The share of Mg replaced by Zn is varied until the formation energy of MgSiN2 (Pna2_1) lies within 0.020 eV/atom of -1.185 eV/atom. The formation energy is obtained with PBEsol in the unnamed code. Only the settings 0, 25, 50, 75 and 100 % are available for calculation.

Starting at 75 %, the result is -0.995 eV/atom. Too high a value results. A second run at 100 % is made to find the direction and gives -0.900 eV/atom. A linear estimate gives about 25 %. The nearest setting that can be used is 25 %. It gives -1.184 eV/atom. This result matches the target of -1.185 eV/atom within the tolerance. The search ends here, after three runs.